### Worked exercise: finding the strain along [100] under uniaxial stress that gives CdSn5O6 (Cm) a chosen density

The density of CdSn5O6 (Cm) depends on the strain along [100] under uniaxial stress. We look for the strain along [100] under uniaxial stress at which it equals 6.63 g/cm³, within 0.01 g/cm³. All runs use LDA in SIESTA. The allowed settings are -1.5, -0.75, 0, +0.75 and +1.5 %, and no others.

Step 1: run at 0 %. The value is 6.67 g/cm³. We have a value that is too high. It is known that stretching a crystal usually lowers its density. That points the search toward +0.75 %. With +0.75 % we obtain 6.63 g/cm³. We are done. The setting +0.75 % gives 6.63 g/cm³, which meets the target of 6.63 g/cm³. In total we needed two runs.